Data on Zr6TiGeO16 (C2): mean nearest-neighbour distance versus biaxial strain in the (001) plane

At which biaxial strain in the (001) plane does the mean nearest-neighbour distance of Zr6TiGeO16 (C2) come to 1.9658 Å, within 0.0007 Å? The question was answered with SevenNet-l3i5+D3(BJ) calculations carried out in SevenNet. Runs are available at -3.6, -2.4, -1.2 and 0 % and at no other settings, which means the setting in question can only be one of these.

A first calculation at 0 % yields 1.9732 Å.
It is known that stretching a crystal usually moves its atoms apart. With the current value too high, this pointed the search toward -1.2 %, and the run there gave 1.9696 Å.
A linear estimate from the last two results places the target near -2.5 %. The closest setting available is -2.4 %, where the value is 1.9655 Å.
This satisfies the tolerance, and the search is complete.

The table below lists every run described above, in the order in which it was carried out.

\begin{tabular}{lr}
\hline
strain (\%) & mean nearest-neighbour distance (Å) \\
\hline
0 & 1.9732 \\
-1.2 & 1.9696 \\
-2.4 & 1.9655 \\
\hline
\end{tabular}